Here the question is which of 13 crystals of two elements gives a mean nearest-neighbour distance of 3.0412 Å. A deviation of 0.0400 Å is allowed. The mean nearest-neighbour distance is calculated candidate by candidate, using AM05 in SIESTA. The mean atomic mass is already available for all candidates. The table gives it.

```
candidate	mean atomic mass (u)
Ga2O3 (R3m)	37.5
AgTe3 (R3m)	122.7
BaAl4 (I4/mmm)	49.1
Pd3Si2 (P-6m2)	75.1
CoSi (CsCl type)	43.5
SrTl (CsCl type)	146.0
SnP (rock salt)	74.8
ScCd (CsCl type)	78.7
InP (zinc blende)	72.9
W3O8 (Cmmm)	61.8
TiO2 (rutile)	26.6
Si5Ge (I-4m2)	35.5
Ni2W3 (Immm)	133.8
```

The choice is guided by earlier results. In crystals of two elements, the mean atomic mass and the mean nearest-neighbour distance mostly rise together. A higher mean atomic mass points to a larger mean nearest-neighbour distance.

SnP is calculated first. The result is 2.7759 Å.

The value falls short. So the search moves to a higher mean atomic mass. Next is ScCd, with 78.7 u. It yields 3.0156 Å.

This crystal meets the target of 3.0412 Å. The search is complete.